# Target defect formation energy: candidates among sulfur vacancies

Among 13 sulfur vacancies, we look for a defect formation energy of 3.38 eV within 0.09 eV, calculating one candidate after another with PBE+D3(BJ) in VASP 6.6.1.

For each candidate, the maximum shift of a host atom is known from earlier calculations and is shown below.

| candidate | crystal structure | defect | max. shift of a host atom (Å) |
|---|---|---|---|
| Zr2SeS3 | P-3m1 | S vacancy (site 2 of 3), cell of 35 atoms | 0.353 |
| HfSeS | P3m1 | S vacancy (site 2 of 3), cell of 35 atoms | 0.063 |
| WMoTeS3 | P3m1 | S vacancy (site 5 of 6), cell of 35 atoms | 0.084 |
| ZrSn3Se5S3 | Pm | S vacancy (next to 1 Sn and 2 Zr), cell of 23 atoms | 1.361 |
| W3MoSe3S5 | Cm | S vacancy (site 3 of 5), cell of 23 atoms | 0.073 |
| BiSBr | Pnma | S vacancy, cell of 23 atoms | 0.501 |
| Nb2SeS3 | P3m1 | S vacancy (site 1 of 3), cell of 23 atoms | 0.420 |
| NbWMo2S8 | P3m1 | S vacancy (site 5 of 8), cell of 35 atoms | 0.091 |
| Nb2W2SeS7 | P3m1 | S vacancy (site 4 of 7), cell of 35 atoms | 0.042 |
| ReSnS4 | P-6m2 | S vacancy (next to 3 Sn), cell of 23 atoms | 0.158 |
| In4TeSe2S | R3m | S vacancy, cell of 31 atoms | 0.277 |
| Ta3NbS8 | Imm2 | S vacancy (site 4 of 4), cell of 23 atoms | 0.397 |
| SiSnSe2S2 | Pm | S vacancy (next to 2 Si and 1 Sn), cell of 23 atoms | 1.325 |

Candidates are chosen using a trend seen in earlier results for sulfur vacancies. Those with a larger maximum shift of a host atom mostly show a lower defect formation energy.

1. We begin with the S vacancy in In4TeSe2S, which gives 2.69 eV.
2. The result falls short of the target. We move to a smaller maximum shift of a host atom and take the S vacancy in Nb2W2SeS7 (0.042 Å), which yields 3.76 eV.
3. From the last two results, a linear estimate points to a maximum shift of a host atom of roughly 0.125 Å. Among those left, the S vacancy in ReSnS4 is closest with 0.158 Å. It returns 1.35 eV.
4. A linear estimate from the last two results gives a maximum shift of a host atom of about 0.060 Å. The closest remaining candidate is the S vacancy in HfSeS, at 0.063 Å, which yields 4.31 eV.
5. A straight line through the last two results puts the target at a maximum shift of a host atom of about 0.093 Å. Of the remaining candidates, the S vacancy in NbWMo2S8 comes nearest (0.091 Å), and it gives 3.38 eV.

The result is close enough to 3.38 eV, and this crystal completes the search.